Calculations with VASP at the PBEsol level were used to find the share of Al replaced by Ni for which the volume per atom of Al (fcc) lies within 0.200 Å³ of 10.776 Å³. Only a fixed set of settings could be run, namely 0, 25, 50, 75 and 100 %.

My first calculation was made at 100 % and gave 10.364 Å³.

Since the first result, taken at the outermost setting, was too low, only one direction was left to explore. The next run used 50 % and returned 11.721 Å³.

A linear estimate from the last two results puts the target near 85 %. I used the closest available setting, 75 %, which gave 10.892 Å³.

With this value inside the tolerance, I ended the search, having made three runs.